Calculations with PBEsol in VASP 6.6.1 are used to find the pressure that brings the lattice parameter a of Si7C (P3m1) to 3.614 Å, within 0.004 Å. Calculations are available only at the following settings: 0, 1.5, 3 and 6 GPa.

The search begins at 0 GPa, with a result of 3.635 Å.

The value so far is too high. Since pressure usually shortens the lattice parameters, the next run uses 1.5 GPa, which gives 3.614 Å.

The target of 3.614 Å is thus met within the tolerance, and the search stops here.